Target volume per atom for KAlMo2O8 (P-3m1): search over biaxial strain in the (0001) plane

We search for the biaxial strain in the (0001) plane that brings the volume per atom of KAlMo2O8 (P-3m1) to 16.212 Å³, allowing 0.040 Å³, using PBE in VASP. Only the settings -2.4, -1.2, 0, +1.2 and +2.4 % can be computed, and the search is restricted to them.

The first run, at 0 %, gives 16.642 Å³.

So far the result is too high. It is known that stretching a crystal usually gives it more volume. This points to −1.2 % as the next setting, which yields 16.425 Å³.

From the last two runs, a linear estimate gives −2.4 %. At −2.4 %, the closest available setting, the result is 16.227 Å³.

This is within the tolerance, so the search stops here.